This brief searches 16 point defects in crystals that contain molybdenum for a change in volume per atom of -3.9 % within 0.2 %. Candidates are calculated one by one with PBE+D3(BJ) in VASP.

Earlier calculations supply the distance to the site's neighbours for the candidates, tabulated here.

```
candidate,crystal structure,defect,mean distance to neighbours (Å)
Mo4Se3S5,Pm,10% Cl,2.4971
TaMoTeS3,P3m1,"Br-doped, cell of 24 atoms",2.6780
ReMoSeS3,P3m1,"P-doped, −3% biaxial strain in the (0001) plane, cell of 24 atoms",2.4508
Mo2TeSeS2,P3m1,"Br-doped, cell of 24 atoms",2.6388
WMo3Se8,Pmm2,"Bi-doped, cell of 24 atoms",2.7625
Mo2Sn2SeS7,P3m1,25% Re,2.4146
Mo2SeS3,P3m1,"P-doped, cell of 24 atoms",2.4158
MoSe2,P6_3/mmc,"6.25% P, −3% biaxial strain in the (0001) plane",2.3886
CdMoTeO6,P-42_1m,"Al-doped, cell of 36 atoms",1.8404
Mo2Se3S,Pmn2_1,"As-doped, cell of 24 atoms",2.5242
MoTeSe,R3m,"P-doped, cell of 48 atoms",2.4224
WMo2S6,Cm,"V-doped, cell of 27 atoms",2.3473
W3MoTe4Se4,P3m1,"P-doped, cell of 36 atoms",2.4276
NbMoSe3S,P3m1,"P-doped, cell of 24 atoms",2.4353
Nb2Mo2Se7S,P3m1,16.7% Sb,2.7188
NbMoS4,P-6m2,"V-doped, cell of 24 atoms",2.3733
```

The choice is guided by earlier results for point defects in crystals that contain molybdenum: where the distance to the site's neighbours is larger, the change in volume per atom is mostly larger too.

1. Candidate one is P-doped W3MoTe4Se4: -1.0 %.
2. Too high, so the search moves to a smaller distance to the site's neighbours and takes V-doped WMo2S6, with 2.3473 Å. The result is -1.5 %.
3. That is too high. The next candidate has a smaller distance to the site's neighbours: Al-doped CdMoTeO6 (1.8404 Å), which gives -4.0 %.

This crystal is the one sought, and the search ends.